# Dependence of the lattice parameter c of Ti2CO2 (I-4m2) on pressure

A series of PBE calculations with VASP 6.6.1 was used to identify the pressure at which the lattice parameter c of Ti2CO2 (I-4m2) comes to 12.150 Å, within 0.100 Å. Calculations are available only at the following settings: 0, 2, 4 and 8 GPa.

The first run, at 0 GPa, gives 13.304 Å. It is known that pressure usually shortens the lattice parameters. As the value so far was too high, the search moved to 2 GPa, where the result was 12.083 Å. With the target of 12.150 Å reproduced within the tolerance, the search is complete. The exact target of 12.150 Å corresponds, by interpolation between the runs, to about 1.89 GPa.